This memo sets out a search for the biaxial strain in the (0001) plane giving Si7Ge (R3m) a minimum direct gap of 1.250 eV within 0.020 eV, using PBEsol calculations in Quantum ESPRESSO 7.5. Only the settings -2.25, -1.5, -0.75 and 0 % are available for calculation.

A first calculation at -1.5 % yields 1.472 eV. Too high, and the direction is not yet known, so a second point was taken at -2.25 %, giving 1.568 eV. On a linear estimate the target lies at roughly +0.23 %, so the next run was at 0 %. It gives 1.250 eV. This is within tolerance of the target, so the search ends after three runs.